The task is to find, among 10 crystals that contain indium, one with a volume per atom of 15.6 Å³, within 0.3 Å³. Candidates are calculated one after another with mBEEF in VASP. We already have the mean atomic mass for each crystal, as follows.

```
candidate              mean atomic mass (u)
In2AgAu2 (P-3m1)                      146.3
InPF6 (R-3)                            32.5
InPd3 (Cu3Au type)                    108.5
Na2InH4ClO4 (P4/nmm)                   22.0
In2Au2Pd (P-3m1)                      146.0
Al2In4PN5 (P3m1)                       51.2
HfInIrRu (F-43m)                      146.7
InAuSe2 (R-3m)                        117.4
Na4InBH8Cl2O8 (P-4m2)                  17.7
AlIn3N4 (P-43m)                        53.4
```

We can use a trend from earlier results for crystals that contain indium: those with a higher mean atomic mass mostly show a larger volume per atom.

We start with In2AgAu2, which gives 20.9 Å³. Because the last result is too high, the next choice is Al2In4PN5, a crystal with a lower mean atomic mass (51.2 u). It gives 15.2 Å³. From a straight line through the two most recent results, the target corresponds to a mean atomic mass of about 57.9 u. The closest remaining crystal is AlIn3N4 (53.4 u), with a result of 14.2 Å³. Contrary to the rule of thumb, AlIn3N4 takes us away from the target. More than the mean atomic mass is at play, so the search continues. Because the last result is too low, the next choice is InPd3, a crystal with a higher mean atomic mass (108.5 u). It gives 15.8 Å³. This crystal therefore meets the target of 15.6 Å³, and the search is complete.